## Cd3Se2S (Cmc2_1): finding the right share of Cd replaced by Mg for a target lattice parameter a

We want the lattice parameter a of Cd3Se2S (Cmc2_1) at 12.70 Å, within 0.02 Å, and need the share of Cd replaced by Mg that gets us there. Method: r2SCAN, program: VASP. The available settings are limited to 0, 33.3, 66.7, 83.3 and 100 %, and the answer must be sought among these.

Run 1 at 83.3 % gives 12.50 Å. Too low so far. To see which direction helps, a second run at 33.3 %: 12.69 Å. This falls within the tolerance of the target, and the search ends after two runs.